The task is to set the pressure so that the lattice parameter a of Ca2AuN (Heusler) is 6.429 Å, give or take 0.010 Å. We use PBEsol calculations in GPAW. The runs are limited to 0, 2.5, 5, 7.5 and 10 GPa.

At 0 GPa, the first run gives 6.668 Å.

The result was too high, so the setting had to change. From physics, pressure usually shortens the lattice parameters. This points to 5 GPa, which gave 6.531 Å.

We moved in the right direction but did not reach the target. So we continue to 7.5 GPa. The result is 6.475 Å.

Fitting a straight line to the last two runs, we expect the target at about 9.6 GPa. We run at 10 GPa, as close as we can get. The result is 6.425 Å.

This is within the tolerance, and the search is finished.